The question is which share of Mg replaced by Ca brings the shear modulus of Mg2Si (antifluorite) to 37.6 GPa within 1.0 GPa. I calculate this with PBE in VASP. The available settings are 0, 12.5, 50 and 100 %, and I have no runs between them.

The run at 0 % comes first and gives 45.9 GPa. At the extreme setting used first, the computed value is too high. The remaining settings lie on a single side, and 50 % is taken next. It gives 29.6 GPa.

The last two runs, joined by a straight line, point to about 25 %. I take 12.5 % as the nearest setting and obtain 38.1 GPa. With this, the search is done. The result is within the tolerance, and it took three runs.